This section determines the strain along [100] under uniaxial stress at which the effective electron mass of RuP2 (Pnnm) reaches 0.638 mₑ, within 0.007 mₑ. The question is answered by calculations with TPSS in Quantum ESPRESSO 7.5. Prior to these calculations, the structures were relaxed with r2SCAN. The set of permitted settings comprises 0, +1, +2 and +3 % and nothing beyond these.

An initial calculation at 0 % yields 0.689 mₑ.

A result above the target at the outermost setting leaves only one direction open for the search. The calculation proceeds to +2 %, which gives 0.626 mₑ.

As the target falls between the results for 0 % and +2 %, the next calculation is performed at +1 %, an intermediate setting. It returns 0.659 mₑ.

No available setting reproduces the target of 0.638 mₑ within the tolerance. It lies between the results for the neighbouring settings +1 % and +2 %, of which +2 % comes closer, giving 0.626 mₑ. A straight line through the two results reaches the target at approximately +1.6 %.